### Adjusting pressure to reach a chosen maximum atomic spin moment in CoCu2SiS4 (I-42m)

Goal: a maximum atomic spin moment of 1.991 μB (within 0.009 μB) for CoCu2SiS4 (I-42m), to be reached by adjusting the pressure. All runs used TPSS in VASP 6.6.1. Structures used here came from an earlier relaxation with PBEsol. The runs were limited to 0, 2.5, 5 and 10 GPa. No other settings were possible.

The first run, at 2.5 GPa, gave 2.034 μB. Since the value was too high and one run gave no direction, the next run was placed at 5 GPa. Result: 1.990 μB.

The result lay within the tolerance, so the search stopped there. Interpolating between runs, exactly 1.991 μB would have been reached at about 4.94 GPa.